Matching a wanted maximum zone-centre phonon frequency without LO shift among crystals that contain aluminium

Which of 11 crystals that contain aluminium has a maximum zone-centre phonon frequency without LO shift of 577 cm⁻¹, within 20 cm⁻¹? To find out, the maximum zone-centre phonon frequency without LO shift is calculated with SevenNet-l3i5 in SevenNet, one candidate at a time.

The following table lists the volume per atom of the candidates, known from earlier calculations.

| candidate | structure | volume per atom (Å³) |
|---|---|---|
| Al5NiPt4 | P3m1 | 16.9 |
| AlNiCu2 | Heusler | 12.0 |
| Sc3AlO6 | Pm | 11.8 |
| TaMnAlIr | F-43m | 14.5 |
| Ti4Cr2AlSn | R-3m | 15.8 |
| Al6As5P | P3m1 | 23.0 |
| MnAlCoNi | P4mm | 11.7 |
| Cr2Al | I4/mmm | 12.6 |
| LaScAlInO6 | I-4 | 11.8 |
| AlBN2 | R3m | 8.4 |
| Zr2HfAlN4 | I-4m2 | 11.5 |

The search is guided by earlier results for crystals that contain aluminium, in which a larger volume per atom usually came with a lower maximum zone-centre phonon frequency without LO shift.

We begin with Ti4Cr2AlSn. Its maximum zone-centre phonon frequency without LO shift comes out as 350 cm⁻¹. The result is too low. Aiming higher, we pick a candidate with a smaller volume per atom, namely AlNiCu2 with 12.0 Å³, and obtain 300 cm⁻¹. The value for AlNiCu2 moves the wrong way, showing that more than volume per atom matters. The search carries on. Since the result is too low, the search turns to Zr2HfAlN4, whose volume per atom is smaller at 11.5 Å³. Its result is 566 cm⁻¹. This crystal meets the target, and the search stops here.